I searched 11 crystals that contain magnesium for a formation energy of -2.69 eV/atom, allowing 0.10 eV/atom either way, calculating one candidate at a time with RPBE in SIESTA.

The mean atomic mass of each candidate was already known. I list it below.

```json
[
  {"candidate": "Y6MgAg (P-6m2)", "mean atomic mass (u)": 83},
  {"candidate": "Mg2ZrTiO6 (Amm2)", "mean atomic mass (u)": 28},
  {"candidate": "Mg2SiO4 (spinel)", "mean atomic mass (u)": 20},
  {"candidate": "Mg3ZnO4 (P4/mmm)", "mean atomic mass (u)": 25},
  {"candidate": "Mg3Cd (P6_3/mmc)", "mean atomic mass (u)": 46},
  {"candidate": "MgCd3 (P-6m2)", "mean atomic mass (u)": 90},
  {"candidate": "Mg2ZnCdO4 (P4mm)", "mean atomic mass (u)": 36},
  {"candidate": "Mg2Cd (Cmcm)", "mean atomic mass (u)": 54},
  {"candidate": "MgO (P6_3/mmc)", "mean atomic mass (u)": 20},
  {"candidate": "Mg5TeSe2S2 (R3m)", "mean atomic mass (u)": 47},
  {"candidate": "Lu2Mg9Sc (P-3m1)", "mean atomic mass (u)": 51}
]
```

In my earlier results for crystals that contain magnesium, those with a higher mean atomic mass mostly also have a higher formation energy. I used this to guide the choice, but only within crystals that contain magnesium.

The first candidate was Lu2Mg9Sc. Its formation energy came out as -0.02 eV/atom.

The result was above the target, so the next run was MgO, with its lower mean atomic mass of 20 u. It gave -2.64 eV/atom.

That is the crystal I was looking for: MgO, with -2.64 eV/atom, found in two runs.